At which biaxial strain in the (0001) plane does the in-plane stress of TaNbCN (P3m1) reach 7.35 GPa, within 2.00 GPa? This is answered with PBEsol calculations in VASP. Only the following settings can be run: -2.4, -1.2, +1.2 and +2.4 %.

Starting at -2.4 %, the value comes out as -18.96 GPa. Current value: too low. Because more stretching needs more tensile stress, the search moves toward -1.2 %. Result: -8.93 GPa. The linear estimate from the last two runs is about +0.7 %. The nearest setting that can be used is +1.2 %. It gives 7.95 GPa. The result falls within the tolerance. No further runs are needed.